Using GPAW with RPBE, we calculate the minimum direct gap of 13 crystals of three elements, one at a time, until one reaches 2.143 eV within 0.080 eV.

We list the known mean atomic mass for each candidate here.

```
candidate         mean atomic mass (u)
Ga3AsP2 (Imm2)                    57.7
InAlN2 (R-3m)                     42.5
GaAlP2 (P3m1)                     39.7
TiGeO4 (Cmmm)                     30.7
NbAlO4 (P-4m2)                    30.6
InAlN2 (P3m1)                     42.5
Ru4Si3Ge (R3)                     70.1
Sc2GaN3 (P3m1)                    33.6
Al2InAs3 (I-4m2)                  65.6
GeSnO4 (Cmmm)                     42.6
ZnCdO2 (Pmc2_1)                   52.4
Al2GaAs3 (P3m1)                   58.1
MgSiO3 (R3c)                      20.1
```

We are guided by a trend from earlier results for crystals of three elements: a higher mean atomic mass mostly comes with a smaller minimum direct gap. The first candidate is ZnCdO2, with a minimum direct gap of 0.179 eV. The result is below the target. Next is NbAlO4, with a lower mean atomic mass of 30.6 u, giving 2.169 eV. This crystal fits the search, and no further candidates need to be checked.